# Hunting through films that contain sulfur for a target ionisation energy

I had 10 films that contain sulfur and wanted one with an ionisation energy of 6.327 eV, give or take 0.100 eV. Using HSE06@PBE in GPAW 26.7.0, I calculated the ionisation energy for one candidate after another. Before these calculations, I had relaxed the crystal structures with LDA.

I started from earlier calculations, which provide the band gap of every candidate, as listed below.

```
candidate      crystal structure                   film  band gap (eV)
BeGaAgS3(100)                P-1                 14.6 Å            1.6
Ag6SO2(111)                    –  8 Å, S at the surface            2.1
MgCdS2(11-20)               P3m1                  8.1 Å            3.6
Si5S2O8(001)                   –  9 Å, S at the surface            4.2
Cd2SeS(100)               Pmn2_1                  8.3 Å            2.6
HfSnS3(010)                 Pnma                  3.7 Å            3.0
K2S(111)            antifluorite                 12.5 Å            3.1
Zr2TeSO2(100)               P2_1                  5.8 Å            2.0
GeSnS2(010)                   Cm                  3.9 Å            1.7
Na2SO4(010)                 Fddd                 11.9 Å            6.4
```

In earlier results for films that contain sulfur, a larger band gap is mostly paired with a higher ionisation energy. I used that pattern to decide which candidate to try.

1. I started with HfSnS3(010), which gives 6.635 eV.
2. The value is too high, so the next candidate has a smaller band gap: Cd2SeS(100), at 2.6 eV, giving 6.520 eV.
3. A straight line through the last two results puts the target at a band gap of about 1.9 eV. Of the remaining candidates, Zr2TeSO2(100) comes nearest (2.0 eV), and it gives 5.498 eV.
4. The linear estimate from the last two results is a band gap of about 2.5 eV. Ag6SO2(111), with 2.1 eV, is nearest among those left and gives 6.327 eV.

This crystal fits the target of 6.327 eV, and I stopped there after four runs.